The formation energy of 11 crystals of space group Cm is calculated one by one with SevenNet-0+D3(BJ) in SevenNet 0.13.0 until one comes within 0.09 eV/atom of -3.11 eV/atom. Values of the mean nearest-neighbour distance for all candidates come from earlier calculations and are shown here.

\begin{tabular}{lr}
\hline
candidate & mean nearest-neighbour distance (Å) \\
\hline
Mg2Zn2SiGeO8 & 1.7845 \\
Mg2ZrTi3O10 & 1.9222 \\
ZnBe5O6 & 1.6597 \\
MgSnO2 & 2.0472 \\
W2Mo2Se3S5 & 2.4348 \\
AlGaS3 & 2.2952 \\
Sc2GaInO6 & 2.0043 \\
Bi4TeSe5 & 2.9140 \\
WMoTe4 & 2.7159 \\
TaInBiSbO8 & 2.0158 \\
AlGaInP3 & 2.3851 \\
\hline
\end{tabular}

For crystals of space group Cm, earlier results indicate that the mean nearest-neighbour distance and the formation energy tend to rise together: a larger mean nearest-neighbour distance mostly means a higher formation energy. The choice of candidates follows this. Bi4TeSe5 is calculated first. Its formation energy is -0.39 eV/atom. The result lies above the target. The next candidate therefore has a smaller mean nearest-neighbour distance: Mg2ZrTi3O10, at 1.9222 Å, which gives -3.09 eV/atom. This is the crystal sought, since its result meets the target of -3.11 eV/atom.